**Selection by effective electron mass among crystals that contain lead**

The search concerns which of 10 crystals that contain lead has an effective electron mass of 0.693 mₑ to within 0.020 mₑ. Candidates are evaluated one by one using PBE in CP2K.

The band gap of each candidate, as known from earlier calculations, is listed in the following table.

```
candidate           band gap (eV)
Pb2SeS (Pmm2)                0.47
Cs2Pb2I3Br3 (Pmmm)           1.37
BaHf2PbO6 (Pmm2)             3.48
Zr2SnPbO6 (Pmm2)             1.67
ScNbPb2O6 (Fm-3m)            2.47
ZrHfPb2O6 (Pmm2)             2.21
BaZr3Pb2O9 (Amm2)            3.18
Cs2LiPb3I9 (P-3m1)           1.43
CdPbTe2 (R3m)                0.97
BaSn2PbO6 (P4/nbm)           1.08
```

Earlier results for crystals that contain lead show that a larger band gap mostly goes with a larger effective electron mass, and this trend is used to guide the choice of candidates. For Pb2SeS, chosen as the starting candidate, the effective electron mass is found to be 0.147 mₑ. The result lies below the target, and the next candidate is therefore ScNbPb2O6, whose band gap is larger at 2.47 eV. A value of 0.270 mₑ is obtained. The value falls short of the target, so a candidate with a larger band gap is chosen. For BaHf2PbO6 (3.48 eV), 0.832 mₑ is obtained. Taking a straight line through the preceding two results, a band gap near 3.23 eV is predicted. Among the remaining crystals, BaZr3Pb2O9 (3.18 eV) is nearest and yields 0.752 mₑ. The search was concluded without a match. Based on the results obtained and the selection rule applied, the sought crystal is expected to have a band gap between 2.47 eV and 3.18 eV, but no untried candidate falls within this interval. The closest result, 0.752 mₑ, was obtained for BaZr3Pb2O9.